This part records a search among 11 crystals of three elements for a Young's modulus of 91.90 GPa, within 10.00 GPa. Each candidate was calculated on its own with PET-OMat-S in UPET.

Each candidate's mean nearest-neighbour distance is known from earlier calculations and is given in the following table.

<table>
<tr><th>candidate</th><th>structure</th><th>mean nearest-neighbour distance (Å)</th></tr>
<tr><td>Li2Sc2Sn</td><td>P4/mbm</td><td>2.64</td></tr>
<tr><td>Sc7InN8</td><td>R-3m</td><td>2.26</td></tr>
<tr><td>Sc4Ga3N7</td><td>C2/m</td><td>2.11</td></tr>
<tr><td>MgGeP2</td><td>I-42d</td><td>2.40</td></tr>
<tr><td>VCoSi</td><td>half-Heusler</td><td>2.35</td></tr>
<tr><td>MoSiGe</td><td>P2_1/m</td><td>2.56</td></tr>
<tr><td>Ti4CoIr7</td><td>C2/m</td><td>2.61</td></tr>
<tr><td>TaNbCo4</td><td>R-3m</td><td>2.51</td></tr>
<tr><td>La2Al3Ru</td><td>R-3m</td><td>2.96</td></tr>
<tr><td>Ti8CN7</td><td>Cmmm</td><td>2.12</td></tr>
<tr><td>Si2SnC3</td><td>I-4m2</td><td>1.96</td></tr>
</table>

Earlier results show that, among crystals of three elements, a larger mean nearest-neighbour distance mostly goes with a lower Young's modulus. This guided which candidate I tried next.

The search began with Ti4CoIr7, which gave a Young's modulus of 270.12 GPa.

The result was above the target, so the next run was La2Al3Ru, with its larger mean nearest-neighbour distance of 2.96 Å. It gave 89.69 GPa.

The value is close enough to 91.90 GPa, so this crystal is the one I wanted, found after two runs.